## Finding the isotropic strain that gives C (diamond) the wanted volume per atom

The question was at which isotropic strain the volume per atom of C (diamond) comes to 6.01 Å³, within 0.03 Å³. I answered it by calculations with r2SCAN in the unnamed plane-wave code. As it stands, we can compute results at 0, +0.5, +1, +1.5, +2, +2.5 and +3 % and at no other settings.

At 0 %, the first calculation gave 5.64 Å³. With the result too low, I relied on the fact that a stretched lattice has more volume per atom. That points towards +1 %, which gave 5.81 Å³. Drawing a straight line through the last two results, one arrives at about +2.18 %. The closest setting available is +2 %, and it gave 5.99 Å³. With this result the target is met within the tolerance, after three runs.

For completeness, the table below gives every run, in the order in which it was carried out.

```
strain (%),volume per atom (Å³)
0,5.64
1,5.81
2,5.99
```